## NiRuSi2 (P2_1): finding the biaxial strain in the (100) plane that gives a chosen maximum zone-centre phonon frequency without LO shift

At what biaxial strain in the (100) plane does the maximum zone-centre phonon frequency without LO shift of NiRuSi2 (P2_1) reach 448.3 cm⁻¹, within 0.4 cm⁻¹? Calculations with LDA in the unnamed plane-wave code answer this question. The settings open to calculation are -0.8, 0, +0.8 and +1.6 %.

Starting at +1.6 %, we obtain 439.5 cm⁻¹.

The opening run sat at one end of the range of settings. Its value is too low. This leaves only the settings on one side. The search continues with +0.8 %, which yields 441.6 cm⁻¹.

A further step in the same direction is needed. The run at 0 % gives 444.4 cm⁻¹.

A linear estimate from the last two runs puts the target near -1.11 %. We run at -0.8 %, the closest available setting, and obtain 448.3 cm⁻¹.

This lies within the tolerance. The search ends here.